For BaSnO3 (R-3), we looked for the pressure at which the change in volume per atom was -10.77 %, give or take 0.80 %. We ran PBEsol in VASP at one setting after another. We could only run calculations at 5, 10, 15 and 20 GPa, so we limited the search to these settings.

At 20 GPa, the first calculation gave -16.24 %. We had started at one end of the range, and the result there was already too low. Because no setting lay further out on that side, the search could only continue in the other direction. The next run used 15 GPa and returned -12.84 %. Using a linear estimate from the last two runs, we expected the target at about 12.0 GPa. The run at 10 GPa, the nearest available setting, gave -8.87 %. No available setting gave a value within the tolerance. The target of -10.77 % was between the results for 10 GPa and 15 GPa, and since these two were neighbours, there was nothing left to test between them. We recorded 10 GPa as the closest, with -8.87 %, and noted that a straight line between the two results crossed the target at about 12.4 GPa.